### How I found the strain along [11-20] under uniaxial stress for a chosen density in WP (WC type)

At what strain along [11-20] under uniaxial stress does WP (WC type) reach a density of 12.382 g/cm³, within 0.010 g/cm³? I worked it out with SevenNet-l3i5 calculations in SevenNet. Runs are only possible at -2, -1, 0, +1 and +2 %, so I'll stick to those.

At 0 % the first calculation gives 12.330 g/cm³. The result so far is too low, and stretching a crystal usually lowers its density. That points to -1 %, and the run there gave 12.380 g/cm³. That is within the tolerance, so I stopped there.